Using PBE in Quantum ESPRESSO, we will calculate the volume per atom of 8 crystals that contain iridium one by one until we find one at 13.58 Å³, allowing a deviation of 0.20 Å³.

We already know the mean atomic mass of all candidates. It is listed below.

| candidate | structure | mean atomic mass (u) |
|---|---|---|
| CoIrSi2 | P2_1 | 77 |
| Ni2RhIrMo12 | Fm-3 | 98 |
| Co2RhIr | Pmm2 | 103 |
| IrSn4 | Ccce | 133 |
| Ir3WO8 | Cmmm | 74 |
| Al3Cu3Ir2 | P-6m2 | 82 |
| Li2IrOsO6 | R-3 | 49 |
| TaIr3 | Cu3Au type | 189 |

Since earlier results for crystals that contain iridium show that a higher mean atomic mass mostly comes with a larger volume per atom, the mean atomic mass gives us a hint about where to look.

We begin with Al3Cu3Ir2. Its calculated volume per atom is 14.77 Å³. Because the result is too high, we choose Ir3WO8, whose mean atomic mass of 74 u is lower. Its result is 11.15 Å³. That falls short, so the next candidate is CoIrSi2, with a higher mean atomic mass of 77 u. Its result is 12.29 Å³. After three runs, it is time to take stock. The rule behind the search, together with the results we have, places the wanted mean atomic mass between 77 u and 82 u. No candidate that is still untried lies in that range. Of everything computed, Al3Cu3Ir2 came nearest, at 14.77 Å³.